We seek the share of Zr replaced by Si that brings the mean nearest-neighbour distance of La4Zr3O12 (R-3) to 1.931 Å. The tolerance is 0.010 Å. Calculations use MACE-MPA-0 in MACE 0.3.16. Calculations are available only at 0, 33.3, 66.7 and 100 %.

Run one uses 33.3 % and gives 2.054 Å. Too high so far. With one run, the way is unclear. We test 66.7 %, which gives 1.972 Å.

The last step went the right way but not far enough. The next run, at 100 %, gives 1.928 Å. This value is close enough to 1.931 Å. The search is complete after three runs.